At which biaxial strain in the (0001) plane does the band gap of ZnPbS2 (R-3m) reach 0.770 eV, within 0.050 eV? To answer this, calculations with rev-vdW-DF2 in VASP are run at several settings. A run is possible at each of -4.5, -3, -1.5 and 0 %, and these are the only settings we can use.

A first calculation at −1.5 % returns 0.262 eV. So far the value is below the target. To learn which way to go, we make a second run at 0 %, and it returns 0.000 eV. If the last two results are joined by a straight line, the target falls at about −4.4 %. The closest setting on offer is −4.5 %, which gives 0.871 eV. With the target enclosed by the runs at −4.5 % and −1.5 %, the next choice is −3 %, between these two settings. There the result is 0.603 eV. No available setting reaches the target. The two neighbouring settings −4.5 % and −3 % bracket 0.770 eV, yet both results miss it by more than the tolerance. Of these, −4.5 % comes closest with 0.871 eV, and a linear interpolation places the target at about −3.9 %.